Identifying a crystal with a chosen volume per atom among crystals of space group P4/mmm

Which of 11 crystals of space group P4/mmm has a volume per atom of 14.39 Å³, within 0.50 Å³? We calculate the volume per atom one candidate at a time with r2SCAN in the unnamed plane-wave code.

Each candidate's mean atomic mass, known in advance, is given in the table.

| candidate | mean atomic mass (u) |
|---|---|
| SrFeO2 | 43.9 |
| Mg2ZrTiO6 | 28.4 |
| Cd2TeS | 96.1 |
| WTeO6 | 50.9 |
| MnPt | 125.0 |
| Ti3Cu2W | 75.8 |
| AgSb | 114.8 |
| SrTiGa2O6 | 37.1 |
| Y2InN3 | 55.8 |
| Cs2HgPBr6 | 97.7 |
| TiTa4Mo5 | 125.1 |

The choice of the next candidate follows a trend seen in earlier results for crystals of space group P4/mmm: a higher mean atomic mass mostly accompanies a larger volume per atom.

The first candidate is SrFeO2, with a volume per atom of 13.65 Å³. This is too low, so a crystal with a higher mean atomic mass follows: WTeO6, with 50.9 u. It gives 13.46 Å³. The result for WTeO6 moved away from the target, against the rule of thumb, so mean atomic mass does not account for everything. To raise the result, the search moves to a higher mean atomic mass with Y2InN3 (55.8 u), which gives 14.07 Å³. The target is reached by Y2InN3 at 14.07 Å³, after three runs.